# Search among crystals of space group P6_3mc by elastic constant C33

Which of 8 crystals of space group P6_3mc has an elastic constant C33 of 50 GPa, within 8 GPa? The elastic constant C33 is calculated for one candidate at a time with MACE-MPA-0+D3(BJ) in MACE 0.3.16.

The table below lists the volume per atom of each candidate, taken from earlier calculations.

| candidate | volume per atom (Å³) |
|---|---|
| In2SeS | 28.8 |
| NbTlC2 | 16.0 |
| TiSiC2 | 11.5 |
| HfSiC2 | 13.2 |
| GaTe | 29.1 |
| MoSeS | 18.8 |
| In2TeSe | 32.7 |
| MoTeSe | 22.4 |

Among crystals of space group P6_3mc, a larger volume per atom has mostly gone with a lower elastic constant C33 in earlier results, and the search uses this as a guide. For NbTlC2, the first candidate, the result is 137 GPa. Too high. Moving to a larger volume per atom, the next choice is MoTeSe (22.4 Å³), which yields 63 GPa. For In2SeS, chosen for its larger volume per atom of 28.8 Å³ after a result that was too high, the calculation gives 55 GPa. With this crystal found, the search is complete after three runs.